Looking for a volume per atom of 16.717 Å³ within 0.700 Å³ among 10 crystals that contain cadmium, calculating one candidate at a time with revTPSS in VASP.

Here is the mean atomic mass for every candidate, known before the search:

```
candidate             mean atomic mass (u)
Cs2CdSe2O6 (R-3m)                       57
Rb2CdSe2O6 (R-3m)                       49
K2CdSe2O6 (R-3m)                        40
HgCdTe2 (P-4m2)                        142
Y2CdSe4 (P3m1)                          87
La2CdS4 (spinel)                        74
CdSnAs2 (P-4m2)                         95
Cd2Ge (antifluorite)                    99
Na2CdSe2O6 (R-3m)                       37
Tl2CdSe2O6 (R-3m)                       70
```

Earlier work on crystals that contain cadmium suggests a rule of thumb: where the mean atomic mass is higher, the volume per atom is mostly larger too. We follow it here.

1. The first run is Y2CdSe4, giving 33.823 Å³.
2. The last result is above the target, so the search moves to a lower mean atomic mass. Na2CdSe2O6, with 37 u, gives 14.904 Å³.
3. Linear estimate: a mean atomic mass of about 42 u. The nearest remaining candidate is K2CdSe2O6 at 40 u, which gives 16.561 Å³.

This one fits 16.717 Å³ within the tolerance, so the search ends here after three runs.